Goal: a mean nearest-neighbour distance of 2.651 Å for BaSrO2 (R-3m), within 0.003 Å, by adjusting the biaxial strain in the (0001) plane. Calculations: MACE-MPA-0, MACE 0.3.16. I have -4.5, -3, -1.5 and 0 % to choose from when setting up runs, and nothing in between.

At 0 % the result is 2.668 Å. The result so far is too high. Since stretching a crystal usually moves its atoms apart, I moved to −3 %, which gives 2.630 Å. A straight line through the last two runs reaches the target at about −1.3 %. The nearest setting available is −1.5 %, which gives 2.649 Å. This meets the target of 2.651 Å within the tolerance, and I stopped after three runs.

Here are all the runs described above, in the order I made them.

| strain (%) | mean nearest-neighbour distance (Å) |
|---|---|
| 0 | 2.668 |
| −3 | 2.630 |
| −1.5 | 2.649 |